At which biaxial strain in the (111) plane does the electronic permittivity of AlAs (zinc blende) come to 9.35, within 0.01? I tried to answer this with PBEsol+D4 calculations in the unnamed code. The settings available to me were limited to -2, -1, 0, +1 and +2 %.

I began with −2 %, which gives 9.32. Because I had started at an extreme setting and fallen short, there was only one direction left to go. I moved to −1 % and obtained 9.35. This falls within the tolerance, and I stopped there.